**Finding a wanted mean nearest-neighbour distance among crystals of two elements**

Among 13 crystals of two elements, one is sought whose mean nearest-neighbour distance equals 2.6802 Å within 0.0500 Å. Each candidate is calculated in turn with PET-OMat-S in UPET 0.3.1.

The mean atomic mass of each candidate is already known and is listed in the table below.

| candidate | structure | mean atomic mass (u) |
|---|---|---|
| MgSe | rock salt | 51.6 |
| SiS2 | I-42d | 30.7 |
| MnSe | NiAs type | 67.0 |
| LuTe | zinc blende | 151.3 |
| ReW | CsCl type | 185.0 |
| ZrS2 | P4_2/nmc | 51.8 |
| GaPt | Amm2 | 132.4 |
| Fe3N | P6_322 | 45.4 |
| Ta2Si | CdI2 type | 130.0 |
| SrNi5 | P6/mmm | 63.5 |
| SnBi | CsCl type | 163.8 |
| SiGe7 | Cmm2 | 67.1 |
| K2Te | antifluorite | 68.6 |

Earlier results for crystals of two elements show that those with a higher mean atomic mass mostly have a larger mean nearest-neighbour distance. This guides the choice of candidates.

For the first candidate, SiS2, the calculated mean nearest-neighbour distance is 2.1519 Å. The result lies below the target, so the search turns to K2Te, whose mean atomic mass of 68.6 u is higher. Its calculated value is 3.5660 Å. A straight line fitted to the previous two results reaches the target at a mean atomic mass of about 44.9 u. Of those not yet calculated, Fe3N (45.4 u) comes nearest and yields 1.9067 Å. The last two results, joined by a straight line, indicate a mean atomic mass of about 56.2 u. The next candidate is therefore ZrS2, whose mean atomic mass of 51.8 u is closest, and the calculation gives 2.5366 Å. The value falls short of the target. The next choice is MnSe, which has a higher mean atomic mass of 67.0 u, and the calculation gives 2.6757 Å. This is close enough to the target of 2.6802 Å, and the search among the crystals ends here.